# Screening films that contain mercury by work function

To find which of 14 films that contain mercury reaches a work function of 4.955 eV within 0.050 eV, calculations with PBEsol in VASP are made candidate by candidate.

The mean nearest-neighbour distance of each candidate is known from earlier calculations and is listed below.

```
candidate         crystal structure                     film  mean nearest-neighbour distance (Å)
Ti3Au4Hg2(001)                    –  13 Å, Hg at the surface                                2.809
TaHgS2(11-20)                  R-3m                    9.9 Å                                2.485
Mg2Hg(100)                     Pnma                    6.1 Å                                2.853
KHg2(110)                         –   9 Å, Hg at the surface                                3.151
LiHg(110)                 CsCl type                   11.5 Å                                2.809
In2HgTe3(110)                     –  13 Å, Hg at the surface                                2.982
Ti2HgSn(110)                   Pmmm                    9.7 Å                                2.863
LiAu2Hg(0001)                     –   7 Å, Au at the surface                                2.771
La3Cd4Hg2(11-20)                  –   8 Å, Cd at the surface                                3.031
In10Au2Hg3(100)                   –   9 Å, Au at the surface                                2.948
In10Ag2Hg3(100)                   –   9 Å, Ag at the surface                                2.965
SrInHg(10-10)                     –   9 Å, Hg at the surface                                3.148
HgP2(11-20)                P6_3/mmc                    9.9 Å                                2.401
HgSn3(0001)                P6_3/mmc                    8.2 Å                                3.185
```

Since earlier results for films that contain mercury show a larger mean nearest-neighbour distance mostly going with a smaller work function, the candidates are chosen accordingly.

1. First comes KHg2(110), with a work function of 2.874 eV.
2. Next, because the value is too low, comes TaHgS2(11-20), whose mean nearest-neighbour distance of 2.485 Å is smaller. Its result is 4.941 eV.

Since this is within the tolerance of the target value, this crystal is the one that was looked for, found after two runs.